**Elastic constant C13 across crystals that contain gallium: searching for a target value**

To find which of 14 crystals that contain gallium has an elastic constant C13 of 82.6 GPa within 4.0 GPa, I calculated the elastic constant C13 for one candidate at a time with PBEsol in the unnamed code. For each candidate, the formation energy is known from earlier work. The table lists them.

| candidate | formation energy (eV/atom) |
|---|---|
| AlGaO3 (R32) | -2.502 |
| Al2GaBiAs2 (P3m1) | -0.154 |
| Ta3GaRu2 (P4/mmm) | -0.230 |
| MgGaInS4 (R3m) | -0.789 |
| GaInO3 (R-3) | -1.756 |
| Ga3In2Sb5 (R3m) | -0.082 |
| Al2GaB3P6 (P3m1) | -0.196 |
| Ga4GeSb2Se (I-42m) | -0.171 |
| Ga2In4As3N3 (P3m1) | 0.048 |
| AlGa4Sb5 (I-4m2) | -0.117 |
| Y2GaInO6 (R3) | -2.640 |
| YGaO3 (P6_3cm) | -2.815 |
| ScGaO3 (R-3c) | -2.646 |
| Ti2GaC (R-3m) | -0.808 |

Among crystals that contain gallium, a higher formation energy has mostly gone together with a lower elastic constant C13 in earlier results, and we can use that to pick candidates. First up is Ga3In2Sb5, with an elastic constant C13 of 26.1 GPa. To bring the value up, the next candidate needs a lower formation energy. That is GaInO3, with -1.756 eV/atom, which gives 120.0 GPa. A linear estimate from the last two results suggests a formation energy of about -1.089 eV/atom. Among those left, Ti2GaC is closest with -0.808 eV/atom. Its result is 69.0 GPa. Result after three runs: no crystal found. What we computed and the rule behind the search both point to a formation energy between -1.756 eV/atom and -0.808 eV/atom for the crystal we are after. Every untried candidate falls outside that range. The closest was Ti2GaC, at 69.0 GPa.